## Control of density in Al2BiP (R-3m) by biaxial strain in the (0001) plane

At what biaxial strain in the (0001) plane does the density of Al2BiP (R-3m) reach 6.10 g/cm³, within 0.01 g/cm³? Calculations with PBEsol in the unnamed code are used to answer this. Calculations are available only at -2.4, -1.2, 0, +1.2 and +2.4 %.

At +1.2 %, the first run yields 5.89 g/cm³. The value so far is too low. Since stretching a crystal usually lowers its density, the next setting is 0 %, which gives 5.96 g/cm³. A straight line through the last two runs reaches the target at about −2.4 %. The nearest available setting is −2.4 %, which gives 6.09 g/cm³. This run is within the tolerance, and the search concludes after three runs.

All runs from this section are summarized below in chronological order.

\begin{tabular}{lr}
\hline
strain (\%) & density (g/cm³) \\
\hline
1.2 & 5.89 \\
0 & 5.96 \\
-2.4 & 6.09 \\
\hline
\end{tabular}